For InB2As3 (P-6m2), the pressure is sought at which the volume per atom comes to 17.9 Å³, with a tolerance of 0.1 Å³. Each run uses PBE+D3(BJ) as implemented in VASP 6.6.1. The available runs are restricted to the settings 0, 1, 2 and 4 GPa.

A first calculation at 0 GPa gives 18.3 Å³.

The last value was too high. Because pressure lowers the volume per atom, the search continued at 1 GPa, where the value is 17.9 Å³.

This lies within the tolerance, and the search is complete after two runs.